Calculations with PBEsol in VASP, done one candidate at a time, were used to find which of 12 crystals that contain gold has a density of 10.286 g/cm³, within 0.400 g/cm³.

Known beforehand for each candidate is its mean atomic mass:

```
candidate           mean atomic mass (u)
AuPt2 (I4/mmm)                    195.71
MnAu (CsCl type)                  125.95
CuAu3 (Cmmm)                      163.61
NiAu3 (Cu3Au type)                162.40
Ni3AuSn4 (Pmma)                   105.99
Hf4Al6AgAu (C2/m)                  98.39
AgAuPd2 (Heusler)                 129.42
AuSbTe2 (R3m)                     143.48
In3Ag12Au (Pmmm)                  114.74
AuPTeI (Pmc2_1)                   120.61
KAuCl2 (Amm2)                      76.74
Ni5AuSn2 (Amm2)                    90.98
```

Among crystals that contain gold, a higher mean atomic mass has mostly gone with a higher density in earlier results, so the search uses that.

The first run, for KAuCl2, gives 5.084 g/cm³.

Below target, so the next candidate has a higher mean atomic mass: In3Ag12Au at 114.74 u. It gives 10.906 g/cm³.

Linear estimate from the last two points: mean atomic mass about 110.69 u. Nearest candidate left: Ni3AuSn4 at 105.99 u. Result: 9.721 g/cm³.

Nothing found. Going by the data collected and the rule the search follows, the window for mean atomic mass is 105.99 u to 114.74 u, and no remaining candidate sits inside it. The nearest value came from Ni3AuSn4: 9.721 g/cm³.